The goal is to find the pressure that brings the isotopically pure lattice thermal conductivity at 300 K of Mg2GeO4 (spinel) to 36.2 W/(m K), with a tolerance of 0.8 W/(m K). Each run is a PET-OMat-S calculation in UPET 0.3.1. You can only run the calculation at the following settings: 0, 3, 6 and 9 GPa.

At 6 GPa, the first calculation gives 41.7 W/(m K). We are above the target. To find out which direction helps, we run at 0 GPa as well, which gives 30.6 W/(m K).

From a straight line through the last two points, the target should lie near 3.0 GPa. The closest setting we can use is 3 GPa, and there the result is 36.1 W/(m K). This is within the tolerance, so the search ends here.

The table gives the complete set of runs described above, from first to last.

| pressure (GPa) | lattice thermal conductivity at 300 K, single isotopes (W/(m K)) |
|---|---|
| 6 | 41.7 |
| 0 | 30.6 |
| 3 | 36.1 |